Goal: a volume per atom of 9.26 Å³ for Li16Sb2N8O (R-3), within 0.04 Å³, by choosing the pressure. Method: PET-OMat-S, run in UPET. Only the settings 0, 3, 6 and 9 GPa are open to us.

The first run, at 0 GPa, gives 9.89 Å³. So far the value is too high. We know that pressure lowers the volume per atom. The search therefore moves to 6 GPa. The result is 9.25 Å³. With 9.25 Å³ at 6 GPa, the target of 9.26 Å³ is met. The search ends after two runs. Interpolation gives about 5.91 GPa as the setting for exactly 9.26 Å³.